The question is: what biaxial strain in the (001) plane brings the band gap of ZnS (zinc blende) to 2.141 eV, to within 0.001 eV? The calculations use LDA in VASP 6.6.1. Runs can be done at -2, -1, 0, +1 and +2 %, and at no other setting.

At -2 %, the first run gives 2.144 eV. The result of the first run, made at the edge of the range of settings, was above the target. This leaves settings on one side only. Of these, 0 % is run next, with the result 2.134 eV. A linear estimate from the last two runs puts the target near -1.4 %. We use the closest available setting, -1 %. It gives 2.141 eV. This is within the tolerance, so the search ends.